This section looks for the pressure at which the band gap of WTeS (R3m) comes to 0.328 eV (to within 0.005 eV). The calculations use LDA in PySCF. The crystal structures had been relaxed beforehand with another method, rev-vdW-DF2. The choice of settings is limited to 0, 0.5, 1 and 2 GPa, and no further values can be calculated.

The first run, at 0.5 GPa, gives 0.398 eV.

This is above the target. With only one result, the direction is not yet known, so a second run at 2 GPa is needed. It yields 0.326 eV.

The value lies inside the tolerance, so the search finishes with two runs.

An interpolation between the runs puts the point of exactly 0.328 eV at roughly 1.958 GPa.